Goal: find the pressure that gives Ti3Ta2Nb2N7 (R3m) a density of 9.525 g/cm³, to within 0.020 g/cm³. Each run is an rSCAN calculation in VASP 6.6.1. The search is limited to 0, 3, 6 and 12 GPa. Runs at other settings are not possible.

Starting at 0 GPa yields 9.211 g/cm³. The value so far is too low. Since pressure raises the density, the next setting is 3 GPa. It gives 9.294 g/cm³.

A straight line through the last two runs reaches the target near 11.3 GPa. The closest available setting is 12 GPa, which gives 9.534 g/cm³. This lies within the tolerance of the target. The search took three runs.

The runs appear below in the order in which they were done.

```
pressure (GPa)  density (g/cm³)
0                         9.211
3                         9.294
12                        9.534
```